Which of 8 point defects in crystals that contain aluminium has a substitution energy within 0.20 eV of 5.35 eV? Candidates are calculated one by one with r2SCAN in the unnamed plane-wave code.

Earlier calculations give the change in volume per atom for every candidate, as shown in the following table.

| candidate | crystal structure | defect | change in volume (%) |
|---|---|---|---|
| TaAl5Rh4 | P4/mmm | Ge-doped, cell of 40 atoms | 0.278 |
| Al3Ga4As7 | R3m | Sn-doped, cell of 42 atoms | 1.727 |
| AlPt | P2_13 | Ge-doped, cell of 32 atoms | 0.373 |
| Al2Ga2AsPN2 | P2 | C-doped, cell of 32 atoms | −3.272 |
| AlPd | P2_13 | Cd-doped, cell of 32 atoms | 1.444 |
| Al3GaO6 | Cm | N-doped, cell of 40 atoms | 0.705 |
| ZnAl2O4 | spinel | As-doped, cell of 28 atoms | 3.572 |
| AlGa3P4 | P-43m | Sn-doped, cell of 32 atoms | 1.308 |

Earlier results for point defects in crystals that contain aluminium show that those with a larger change in volume per atom mostly have a higher substitution energy. This guides the choice of the next candidate.

Starting with Ge-doped TaAl5Rh4, the result is 1.95 eV. To bring the value up, As-doped ZnAl2O4 is calculated next, with a larger change in volume per atom of 3.572 %. It yields 5.39 eV. The value falls inside the tolerance. This is the crystal the search was for.